On the strain along [001] under uniaxial stress required for a given band gap of TiO2 (Pbcn)

Which strain along [001] under uniaxial stress brings the band gap of TiO2 (Pbcn) to 2.56 eV, within 0.01 eV? Calculations with LDA in VASP 6.6.1 can answer this. Calculations can only be run at the following settings: -0.5, 0, +0.5 and +1 %.

At 0 %, the calculation gives 2.59 eV. Too high, but with only one run the direction is unknown. A run at +1 % gave 2.53 eV. Drawing a straight line through the two most recent points puts the target near +0.50 %, so the next run is at +0.5 %, the closest setting available, and it yields 2.56 eV. This lies within the tolerance, so the search ends here.